At what strain along [100] under uniaxial stress does the minimum direct gap of SiGeO4 (P2_1/c) reach 2.796 eV, within 0.006 eV? Calculations with PBEsol in FLEUR answer this. All calculations start from structures that had been relaxed with PBE. Only -1, -0.5, 0, +0.5 and +1 % can be used as settings.

Starting at -1 % gives a value of 2.814 eV.

The first run sat at the edge of the available settings. It came out too high. Settings on only one side are left to try. The run with -0.5 % gives 2.783 eV. Between -1 % and -0.5 % there is no further setting. The target of 2.796 eV lies between their two results. Each misses it by more than the tolerance. The closer is -0.5 %, giving 2.783 eV. A linear estimate places the target near -0.71 %.